# Locating a target minimum direct gap within crystals that contain gallium

From a set of 10 crystals that contain gallium, a crystal with a minimum direct gap of 3.398 eV, within 0.100 eV, is to be found by successive LAK calculations with VASP. Below, the candidates are given with the volume per atom known from earlier calculations.

| candidate | structure | volume per atom (Å³) |
|---|---|---|
| Cs2Ga2SO3 | R-3m | 22.55 |
| Al2GaSb3 | P3m1 | 30.75 |
| Al3GaSb3P | Cm | 27.98 |
| AlGaIn2P4 | P3m1 | 23.76 |
| GaAl3N4 | P-4m2 | 10.80 |
| YScGaN3 | P3m1 | 12.07 |
| LiGaO2 | P4/mmm | 8.53 |
| GaN | rock salt | 9.61 |
| GaIn3As3P | Pmm2 | 27.56 |
| GaN | R-3m | 12.49 |

Earlier results for crystals that contain gallium show that a larger volume per atom mostly goes with a smaller minimum direct gap, and this trend is used to guide the choice of candidates.

YScGaN3 is calculated first and gives 2.396 eV.

Since this result is too low, a crystal with a smaller volume per atom is selected next: GaN (rock salt), with 9.61 Å³, which gives 3.446 eV.

This result is within the tolerance, so this crystal was identified as the one sought.